Using PET-OMat-S in UPET 0.3.1, I searched for the biaxial strain in the (010) plane at which the density of Al3In3As4P2 (Cm) equals 4.31 g/cm³, within a tolerance of 0.01 g/cm³. Please keep in mind that the runs are restricted to -0.8, 0, +0.8 and +1.6 %.

The first run, at 0 %, gave 4.29 g/cm³. With the result too low, I relied on the fact that stretching a crystal usually lowers its density. That points towards -0.8 %, which gave 4.34 g/cm³. No setting meets the requirement. The target of 4.31 g/cm³ lies between the results for -0.8 % and 0 %, which are neighbouring settings, but neither result is within the tolerance. The closer of the two is 0 %, with 4.29 g/cm³. A straight line between the two results reaches 4.31 g/cm³ at about -0.32 %.